A crystal is sought among 14 crystals that contain silver whose minimum direct gap lies within 0.09 eV of 0.72 eV. The candidates are calculated in turn with PBEsol, run in Quantum ESPRESSO.

Values of formation energy, known from earlier calculations, are as follows for each candidate.

```
candidate  structure  formation energy (eV/atom)
AgAsS2           R-3                     −0.1261
K2AgF3         P-3m1                     −2.0835
Ag2CO3        P2_1/m                     −0.7704
Li5AgSO2      P4/mmm                     −1.4033
AgBiO2      P6_3/mmc                     −0.7194
NaAgO         I4/mmm                     −0.7935
Li4AgF5         C2/m                     −2.5021
Ag2ICl          P3m1                     −0.3634
Na2ScAgF6      Fm-3m                     −2.7171
Mg2Ag2CS        P4mm                      0.1358
InAgS2         I-42d                     −0.4365
SrAg2S2        P-3m1                     −0.9229
Y2ScAg3O6       C2/m                     −2.3146
InAg7O4         P2/m                     −0.1211
```

For crystals that contain silver, earlier results suggest that a higher formation energy usually comes with a smaller minimum direct gap, so the choice follows that trend.

1. The calculation for Mg2Ag2CS, the first candidate, gives a minimum direct gap of 0.36 eV.
2. The value is too low. Moving to a lower formation energy, we calculate Ag2ICl, whose formation energy is −0.3634 eV/atom, and obtain 0.81 eV.

This matches the target of 0.72 eV within the tolerance. The crystal sought has been found.